Which of the crystals of space group P4/mmm has the wanted minimum direct gap?

We search 8 crystals of space group P4/mmm for a minimum direct gap of 1.213 eV, within 0.080 eV, using RPBE calculations in VASP 6.6.1, one candidate after another. From earlier calculations, the formation energy is already known for each candidate:

```
candidate  formation energy (eV/atom)
HfTiSn2O6                     -2.1379
YScN2                         -1.5739
LaLu2YO6                      -2.8938
ScAlN2                        -1.2117
ScInN2                        -0.5725
ZrHfSn2O6                     -2.2303
ZrHfPb2O6                     -2.3522
LuScN2                        -1.6931
```

The choice is guided by earlier results for crystals of space group P4/mmm, where a smaller minimum direct gap is mostly found together with a higher formation energy.

The search begins with LaLu2YO6, whose minimum direct gap is 2.123 eV. That is too high, so the next candidate should have a higher formation energy: HfTiSn2O6, with -2.1379 eV/atom. It gives 1.207 eV. Here the search ends, since this is the crystal we wanted.